The aim is the thickness of a film with (110) faces at which GaAs (zinc blende) has an ionisation energy of 5.267 eV, to within 0.006 eV. Calculations use HSE03 in VASP. Geometries come from a prior relaxation with PBEsol. The available settings are 4, 6, 8 and 10 Å. No other setting can be run.

First, 4 Å: the run gives 5.531 eV.

The search began at the limit of the available settings, and the result there was too high. With only one direction left open, the next run took 8 Å and returned 5.269 eV.

This is within the tolerance. The search is complete after two runs.